Screening crystals of space group R3m for a set value of formation energy

Candidates from a set of 10 crystals of space group R3m are calculated in turn, with rev-vdW-DF2 in Quantum ESPRESSO, until one has a formation energy within 0.040 eV/atom of 0.252 eV/atom.

Values of the mean nearest-neighbour distance from earlier calculations are given below for all candidates.

```
candidate,mean nearest-neighbour distance (Å)
GaS,2.35
Sc2GeTe2S2,2.64
PtSiSnC,2.10
ZrSi4Ge4C,2.27
GeSb2Se4,2.79
TiPbSeC,2.16
SrPbPI,3.02
TlSbPF,2.61
ScGeBiTe4,2.95
CuBiNCl,2.37
```

Previous results for crystals of space group R3m relate the two properties. Those with a larger mean nearest-neighbour distance mostly have a lower formation energy, and this directs the choice.

GeSb2Se4 is calculated first and gives a formation energy of -0.244 eV/atom. The value lies below the target. Next comes CuBiNCl, which has a smaller mean nearest-neighbour distance, namely 2.37 Å, and gives 0.133 eV/atom. The last two results, taken on a straight line, point to a mean nearest-neighbour distance near 2.24 Å. The next candidate is therefore ZrSi4Ge4C, at 2.27 Å, which gives 0.250 eV/atom. The result matches the target of 0.252 eV/atom within the tolerance. This crystal is the one looked for.